### Lattice parameter a of Y2TaNbO8 (P2) as a function of pressure: locating a target value

The aim is to find the pressure at which the lattice parameter a of Y2TaNbO8 (P2) reaches 5.03 Å, to within 0.01 Å. This is answered with PET-OMAD-S calculations in UPET 0.3.1. It should be borne in mind that the workflow permits runs at 0, 4, 8 and 12 GPa alone.

At 0 GPa, the starting point, the result is 5.09 Å.

The value so far is too high. Since pressure usually shortens the lattice parameters, the next setting lies on the side this indicates, and 8 GPa gives 5.03 Å. This falls within tolerance, so the search is complete after two runs.